## Adjusting biaxial strain in the (0001) plane in Hg6TeSe3S2 (P3m1) until the mean nearest-neighbour distance matches the target

Using r2SCAN in VASP, I vary the biaxial strain in the (0001) plane until the mean nearest-neighbour distance of Hg6TeSe3S2 (P3m1) is 2.6299 Å to within 0.0020 Å. For this, I am restricted to runs at -2, -1, 0, +1 and +2 %.

I started at +1 % and got 2.6505 Å. So far the result is too high. I know that stretching a crystal usually moves its atoms apart, so the next setting to try was 0 %. It gave 2.6407 Å.

The last two runs, joined by a straight line, point to about -1.1 %. The closest I can take is -1 %, which gives 2.6306 Å. That matches 2.6299 Å within tolerance. Done.